Aim: among 13 films that contain cadmium, find one with an ionisation energy of 5.429 eV, within 0.060 eV. Candidates are calculated one by one with PBEsol in SIESTA. Band gap of each candidate, from earlier calculations:

```
candidate        crystal structure    film  band gap (eV)
Mg4CdS5(100)                 I-4m2   4.0 Å           3.20
CdHg4S5(11-20)                 R3m   8.3 Å           1.16
CdF2(110)                 fluorite   5.8 Å           2.70
CdSb(010)                     Pbca   8.4 Å           0.55
CdBiS2Cl(001)                 Pnma   6.3 Å           1.03
Cd2SeS(11-20)                 P3m1   6.3 Å           2.12
CdHgTeS(11-20)                P3m1   6.6 Å           1.54
MgCdSe2(11-20)                P3m1   4.3 Å           2.77
MgCdS2(11-20)                 P3m1   4.1 Å           3.10
ZnCdO2(11-20)                 P3m1  16.8 Å           0.48
CdS(110)               zinc blende  12.5 Å           1.65
MgZnCdO3(11-20)               P3m1   9.3 Å           0.71
ZnCdSeS(11-20)                P3m1   4.0 Å           2.89
```

For films that contain cadmium, band gap and ionisation energy have mostly risen together in earlier results: a larger band gap, a higher ionisation energy. Candidates are picked accordingly. First candidate: CdHgTeS(11-20), with an ionisation energy of 5.590 eV. The result is too high. The next candidate is CdHg4S5(11-20), with a smaller band gap of 1.16 eV. It gives 5.474 eV. The target was 5.429 eV, and this crystal meets it. Search stopped after two runs.